Which biaxial strain in the (001) plane gives Ta2NbWO8 (C2/m) the volume per atom I wanted

The question is at which biaxial strain in the (001) plane the volume per atom of Ta2NbWO8 (C2/m) reaches 11.65 Å³, within 0.02 Å³. I answered it with PBE calculations in Quantum ESPRESSO. Runs are only possible at -2.4, -1.2, 0, +1.2 and +2.4 %, so I'll stick to those.

First I tried 0 %. That gives 11.78 Å³. The current value is too high. I went to -1.2 % because stretching a crystal usually gives it more volume, and that run returned 11.65 Å³. This is close enough to 11.65 Å³, so no further runs were needed.